We look for the strain along [001] under uniaxial stress at which ZrTaSi4 (F222) has a mean nearest-neighbour distance of 2.623 Å, within 0.002 Å, and run PBEsol calculations in VASP to find it. The data set contains runs at 0, +1, +2 and +3 % only.

At 0 %, the first calculation yields 2.588 Å. The current value is too low, and stretching a crystal usually moves its atoms apart. The search therefore continues with +1 %, where it finds 2.606 Å.

A straight line through the two latest runs hits the target at roughly +1.9 %. At +2 %, the nearest available setting, the result is 2.619 Å. The direction is right but the step is too small. A run further on, at +3 %, gives 2.630 Å. Between +2 % and +3 % the result passes the target of 2.623 Å, but both values stay outside the tolerance and no further setting is available. The best result is 2.619 Å, at +2 %. A straight line through the two results reaches the target at about +2.4 %.